### A search over biaxial strain in the (001) plane for a chosen volume per atom of Ti7Al4Cu3 (P4mm)

For Ti7Al4Cu3 (P4mm), the question was at which biaxial strain in the (001) plane its volume per atom would equal 15.14 Å³, to within 0.02 Å³. Runs with PBE in VASP were made to answer it. Runs were possible at -3, -2, -1 and 0 % and at no intermediate or further settings.

At 0 %, the first run gave 15.43 Å³. The value so far was too high. Since stretching a crystal usually gives it more volume, the next run used -1 %, which gave 15.29 Å³. A linear estimate from the last two runs put the target at about -2.1 %, so the next run was made at the nearest available setting, -2 %. It gave 15.15 Å³. The result lay within the tolerance of the target, so the search for 15.14 Å³ was complete after three runs.